Runs with PBE in SIESTA 5.4.2 are used to find a crystal with an effective hole mass of 0.72 mₑ, within 0.07 mₑ. There are 12 crystals that contain scandium to choose from, and they are calculated one at a time. Before these calculations, all structures were relaxed with PBEsol.

Earlier calculations give the band gap for every candidate. They are listed below.

```
candidate           band gap (eV)
Sc2Zn3O6 (R3m)              2.242
ScAl4Ga2InO12 (P1)          3.267
Sc3InN4 (C2/m)              0.961
ScBN2 (P3m1)                1.978
ScCdSbS4 (I-4)              0.947
ScGaSi2O7 (C2)              4.170
Sc2Zn2CdO6 (R3m)            1.528
ScInN2 (Cm)                 1.472
Sc9Al2InN12 (C2/m)          0.458
ScInN2 (Pmmn)               1.779
LaScO3 (P3m1)               3.575
YScAl2O6 (R32)              4.086
```

Among crystals that contain scandium, a larger band gap mostly goes with a larger effective hole mass. The search uses this to pick candidates.

1. A first calculation for Sc2Zn2CdO6 yields an effective hole mass of 1.12 mₑ.
2. The result is too high. So the search turns to a smaller band gap. The choice is Sc3InN4, at 0.961 eV. Its result is 0.58 mₑ.
3. The target is higher than this. A larger band gap is needed. ScInN2 (Cm), with 1.472 eV, yields 0.68 mₑ.

This value is close enough to the target. No further crystal is checked.